This search goes through 11 crystals of space group P-6m2 one at a time, calculating the bulk modulus with MACE-MPA-0 in MACE, until one reaches 66.09 GPa within 5.00 GPa.

For each candidate, the mean nearest-neighbour distance from earlier calculations is as follows:

```
candidate,mean nearest-neighbour distance (Å)
LuGaIn2O6,2.09
Cu3Ru,2.57
Sc2ZnSiO6,1.88
Cu3Pd3Sn2,2.72
Rb3K3Bi2,3.72
Al6SiGe,2.80
ScCo6AsP3,2.28
GdGaGe,2.69
AlCo2Ni,2.48
InAgBi2,3.00
SiGe3,2.44
```

Earlier results for crystals of space group P-6m2 suggest that the bulk modulus is mostly lower where the mean nearest-neighbour distance is larger, and the search uses this as a guide. For Rb3K3Bi2, the first candidate, the bulk modulus is 10.10 GPa. Since the value falls short, we chose InAgBi2, with a smaller mean nearest-neighbour distance of 3.00 Å, and obtained 43.88 GPa. Linearly, the target should lie at a mean nearest-neighbour distance of about 2.53 Å. The nearest remaining crystal is Cu3Ru (2.57 Å), which gives 158.57 GPa. A straight line through the last two results puts the target at a mean nearest-neighbour distance of about 2.92 Å. Of those left, Al6SiGe comes nearest (2.80 Å), and it gives 64.27 GPa. This is the crystal sought, so the search ends here.